## In-plane stress of MgZnO2 (Pm) as a function of biaxial strain in the (001) plane

The question is which biaxial strain in the (001) plane gives MgZnO2 (Pm) an in-plane stress of −3.65 GPa, allowing 0.30 GPa. It is settled by PET-OMat-S calculations in UPET 0.3.1. Calculations are available only at the following settings: -1, -0.5, +0.5 and +1 %.

Starting at +1 % yields 3.23 GPa.

It is known that more stretching needs more tensile stress. With the current value too high, the next run uses +0.5 % and yields 1.64 GPa.

A straight line through the last two runs reaches the target at about −1.16 %. The nearest available setting is −1 %, which gives −3.48 GPa.

That result meets the target of −3.65 GPa within the tolerance, so no further runs are needed.

In the table that follows, each run is given in the order it was carried out.

```
strain (%),in-plane stress (GPa)
1,3.23
0.5,1.64
-1,-3.48
```